Task: find the biaxial strain in the (10-10) plane that brings the strain normal to the plane of GaCuS2 (P3m1) to 1.1 %. The result may deviate by 0.2 %. We compute with PET-OMAD-S in UPET. The search is limited to the settings -2, -1, +1 and +2 %.

The first run is at +2 %. It gives −1.9 %.

The value so far is too low. We know that a crystal that is stretched in a plane usually gets thinner across it. The next setting is therefore −1 %. It gives 1.0 %.

The result is close enough to 1.1 %. No further run is needed.